What pressure brings the lattice parameter a of Sb (bcc) to 3.7347 Å? We accept anything within 0.0030 Å and find it with r2SCAN calculations in GPAW 26.7.0. The list of possible settings is short: 0, 1, 2 and 4 GPa. Nothing outside that list can be run.

At 0 GPa, our first calculation comes out at 3.7688 Å. The result is too high. It helps to recall that pressure usually shortens the lattice parameters. Following that, we try 1 GPa, which gives 3.7504 Å. The linear estimate from the last two runs is about 1.9 GPa. We take 2 GPa, the nearest setting we have, which gives 3.7333 Å. That falls within the tolerance, so we are done.